We search 13 crystals that contain bismuth for an effective electron mass of 0.814 mₑ, allowing 0.030 mₑ. The candidates are calculated one after another with PBE, using VASP.

The table below lists the band gap of every candidate, taken from earlier calculations.

```
candidate           band gap (eV)
Zr4BiSb3O14 (R-3m)           2.12
K2AgBi (Cmcm)                0.70
VBi2PO8 (I-4)                2.31
LaAlBi2O6 (R3)               2.84
TaPb2BiO6 (I4/m)             1.47
RbLiBi2O4 (C2)               2.25
Cs2AgBi (Cmcm)               0.72
KSn2BiO6 (Pmm2)              0.96
BaSrMg4Bi4 (P-3m1)           0.40
AlBiO3 (I4/mcm)              1.55
KSn2BiO6 (C2/m)              1.88
YAl2BiO6 (R32)               2.64
In3BiO6 (R3)                 1.74
```

The choice is guided by earlier results for crystals that contain bismuth, in which a larger band gap mostly comes with a larger effective electron mass.

For the first candidate, K2AgBi, the calculation gives 0.161 mₑ.

To bring the value up, we pick a crystal whose band gap is larger: AlBiO3, at 1.55 eV. The result is 0.229 mₑ.

The value falls short of the target, which points to a crystal with a larger band gap. RbLiBi2O4 has 2.25 eV, and its calculation gives 0.652 mₑ.

A straight line through the last two results puts the target at a band gap of about 2.52 eV. Among the remaining candidates, YAl2BiO6 comes nearest, with 2.64 eV, and gives 0.389 mₑ.

The result for YAl2BiO6 moved away from the target, against the rule of thumb, so the band gap is not all that counts. The search continues. To bring the value up, we pick a crystal whose band gap is larger: LaAlBi2O6, at 2.84 eV. The result is 0.834 mₑ.

This crystal meets the target of 0.814 mₑ within the tolerance, so it is the one we wanted.